Among 10 crystals that contain arsenic, I looked for one with a band gap of 1.6 eV, within 0.1 eV. I calculated the band gap with G0W0@PBE in VASP, one candidate at a time. All structures come from an earlier relaxation with LDA, and I used them as they were.

Here are the candidates with their mean atomic mass, which I had before the search.

\begin{tabular}{lrr}
\hline
candidate & structure & mean atomic mass (u) \\
\hline
Ga4AsP3 & Amm2 & 56 \\
FeAs2 & Pnnm & 69 \\
SrAs2O6 & P-31m & 37 \\
Ga2AsP & Pmn2\_1 & 61 \\
Al2SbAs & R3m & 63 \\
BAs & zinc blende & 43 \\
Al2AsP & Pmn2\_1 & 40 \\
Al2AsP & R3m & 40 \\
Al3AsP2 & I-4m2 & 36 \\
Ga4AsP3 & Pmm2 & 56 \\
\hline
\end{tabular}

The choice of candidates follows earlier results for crystals that contain arsenic: there, those whose mean atomic mass is higher mostly have a band gap that is smaller.

For the first candidate, FeAs2, I obtained 0.5 eV.

To bring the value up, I turned to a crystal with a lower mean atomic mass. That was Ga2AsP, at 61 u, which gave 1.7 eV.

Since this result is within the tolerance, I stopped here. This is the crystal the search was for.